Which of 16 crystals that contain scandium has an isotopically pure lattice thermal conductivity at 300 K of 6.19 W/(m K), within 0.70 W/(m K)? We calculate the isotopically pure lattice thermal conductivity at 300 K for one candidate at a time, with PET-OMAD-S in UPET.

The mean atomic mass is already known for every candidate. The table lists it.

| candidate | structure | mean atomic mass (u) |
|---|---|---|
| Sc3GaInN5 | R3m | 39 |
| LuScIn2N4 | P2/m | 63 |
| Sc3GaN4 | R-3m | 33 |
| ScAl2InN4 | R-3m | 34 |
| ScAl2GaN4 | P2/m | 28 |
| Sc2GaInN4 | R-3m | 41 |
| ScAuSn | half-Heusler | 120 |
| ScAlN2 | R-3m | 25 |
| Sc2AlIn2N5 | R-3m | 42 |
| ScGaN2 | R-3m | 36 |
| ScAl3N4 | P3m1 | 23 |
| ScInN2 | R-3m | 47 |
| ScB3N4 | P-43m | 17 |
| YScAl2N4 | P2/m | 30 |
| ScVO4 | I4_1/a | 27 |
| Sc2GaIn2N5 | R-3m | 46 |

For crystals that contain scandium, earlier results link mean atomic mass and isotopically pure lattice thermal conductivity at 300 K. Where the mean atomic mass is higher, the isotopically pure lattice thermal conductivity at 300 K is mostly lower. This helps us pick candidates.

Our first choice is ScAl2GaN4. The calculated isotopically pure lattice thermal conductivity at 300 K is 10.09 W/(m K). This lies above the target. So we move to a higher mean atomic mass. Sc3GaN4 has 33 u and gives 9.89 W/(m K). The result is too high. A crystal with a higher mean atomic mass should help. We choose ScGaN2, at 36 u, and get 11.04 W/(m K). The rule of thumb did not work for ScGaN2. Its result lies further from the target. The mean atomic mass is only part of the story. We go on. Since the value is too high, Sc2AlIn2N5 is taken next for its higher mean atomic mass of 42 u. The result is 7.44 W/(m K). Too high. We need a higher mean atomic mass, so we take Sc2GaIn2N5 (46 u). It gives 6.21 W/(m K). This crystal meets the target of 6.19 W/(m K). The search ends after five runs.